The task is to find which of 13 nitrogen-doped crystals that contain oxygen has a substitution energy of 4.661 eV, to within 0.060 eV. The substitution energy is calculated for one candidate at a time with SevenNet-0+D3(BJ) in SevenNet 0.13.0.

The change in volume per atom of each candidate is known from earlier calculations and is listed below.

| candidate | crystal structure | defect | change in volume (%) |
|---|---|---|---|
| HfO2 | P4_2/mnm | N-doped, cell of 24 atoms | 0.88 |
| Mg2Zn3O5 | C2/m | N-doped, cell of 30 atoms | 0.13 |
| ZnCdSiO4 | I2_12_12_1 | N-doped, cell of 28 atoms | 0.08 |
| Mg6ZnCdO8 | P4/mmm | N-doped, cell of 32 atoms | -0.03 |
| Ba2LaRuO6 | R-3 | N-doped, cell of 30 atoms | 0.08 |
| Sr2HfTiO6 | I4/m | N-doped, cell of 30 atoms | 0.63 |
| PbO2 | Pbcn | N-doped, cell of 24 atoms | 0.16 |
| TiO2 | P4_2/mnm | N-doped, −1.2% biaxial strain in the (001) plane, cell of 24 atoms | 0.53 |
| Al2O3 | R-3c | N-doped, cell of 40 atoms | 0.44 |
| NaLiNb2O6 | R3 | N-doped, cell of 40 atoms | 0.54 |
| BaTiO3 | Pmm2 | N-doped, +0.8% biaxial strain in the (100) plane, cell of 40 atoms | 0.56 |
| HgO | Pnma | N-doped, cell of 32 atoms | -1.77 |
| Y4ZnP4O | P-43m | N-doped, cell of 40 atoms | 0.49 |

Earlier results for nitrogen-doped crystals that contain oxygen show that those with a larger change in volume per atom mostly have a higher substitution energy. This guides the choice of candidates.

First candidate: N-doped Sr2HfTiO6, giving a substitution energy of 4.865 eV. The value exceeds the target. We therefore moved to N-doped Al2O3, whose change in volume per atom is smaller at 0.44 %, and obtained 5.358 eV. The result for N-doped Al2O3 does not follow the trend with change in volume per atom, so the change in volume per atom is clearly not all that counts. Being too high, this points towards a smaller change in volume per atom. The candidate N-doped ZnCdSiO4, with a change in volume per atom of 0.08 %, gives 4.641 eV. The result lies within tolerance of the target of 4.661 eV, so the search closes with this crystal.